Which of 9 crystals that contain sulfur has a Debye temperature of 217.86 K, within 10.00 K? To answer this, we calculate the Debye temperature of one candidate after another with PBEsol in VASP 6.6.1. Earlier work has established the mean nearest-neighbour distance of all candidates. The values are as follows.

```
candidate,structure,mean nearest-neighbour distance (Å)
WS2,Fd-3m,2.41
SO3,R-3c,1.68
SnPb4Se2S3,I4/mmm,2.93
Hg2SeS,R3m,2.58
Fe2Se3S,Pm,2.28
ZnGa2S4,I-4,2.29
LiGaS2,R-3m,2.49
MgPb3S4,R-3m,2.84
GeSnSeS,R3m,2.73
```

The choice is guided by a tendency seen in earlier results for crystals that contain sulfur: a larger mean nearest-neighbour distance mostly goes with a lower Debye temperature.

1. Starting with MgPb3S4, we obtain 250.50 K.
2. Since the value is too high, the next candidate should have a larger mean nearest-neighbour distance. We choose SnPb4Se2S3 (2.93 Å), which gives 223.81 K.

The result matches the target of 217.86 K within the tolerance, so this is the crystal we were looking for.